**Choosing the pressure for Mg4As2O9 (P-3) to reach a set minimum direct gap**

For Mg4As2O9 (P-3), the aim is a minimum direct gap of 1.739 eV within 0.020 eV. The pressure is varied, and each setting is calculated with PBEsol in VASP. Structural relaxation had been done separately, with PBE, prior to the calculations reported here. The calculations are restricted to the following settings: 0, 2, 4, 6 and 8 GPa.

A first calculation at 0 GPa gives a value of 1.451 eV.

The starting setting was at one end of the range, and the value it produced is too low. This leaves only settings on one side to try. We therefore continue with 2 GPa, which yields 1.528 eV.

From a straight line through the latest two values, the target falls at roughly 7.5 GPa. Running the nearest setting, 8 GPa, gives 1.752 eV.

This is within the tolerance, and the search ends with three runs in total.